At what biaxial strain in the (001) plane does the mean nearest-neighbour distance of Al3SbAs2 (I-4m2) reach 2.498 Å, within 0.002 Å? Calculations with PET-OMAD-S in UPET answer this question. Runs are possible at -2, -1, 0, +1 and +2 % and at no other setting.

The search starts at 0 %, where the value is 2.506 Å. At this stage the value is too high. Because stretching a crystal usually moves its atoms apart, the search moves to -2 %. The result is 2.489 Å. By a linear estimate, the target lies at about -0.9 %. The closest setting we can use is -1 %, which gives 2.497 Å. With this result the target is met within the tolerance. In total the search took three runs.